### Tuning the density of TlFeNiS2 (I-4m2) by share of S replaced by Te

To establish the share of S replaced by Te at which the density of TlFeNiS2 (I-4m2) equaled 8.561 g/cm³ to within 0.060 g/cm³, a series of PBEsol calculations was run in VASP. Only the settings 0, 25, 50, 75 and 100 % were available for the calculations.

The starting point was 75 %, with a result of 8.194 g/cm³.

The first value was too low. To find the direction of change, a run at 100 % was added, yielding 8.545 g/cm³. The target of 8.561 g/cm³ was thus met within the tolerance, and no further runs were made.